This brief records a search for the biaxial strain in the (0001) plane that brings the density of Sc2AlIn2N5 (R3m) to 6.12 g/cm³, to within 0.02 g/cm³, using PET-OMat-S as implemented in UPET. The admissible settings are limited to -1.2, 0, +1.2 and +2.4 %.

A first calculation is made at +2.4 %, with the result 5.79 g/cm³. At this stage the result is too low. It is known that stretching a crystal usually lowers its density. The search therefore moves to 0 %, where the value is 6.01 g/cm³. A straight line through the last two runs reaches the target at about −1.2 %. The nearest available setting, −1.2 %, gives 6.12 g/cm³. With this result inside the tolerance, the search stops.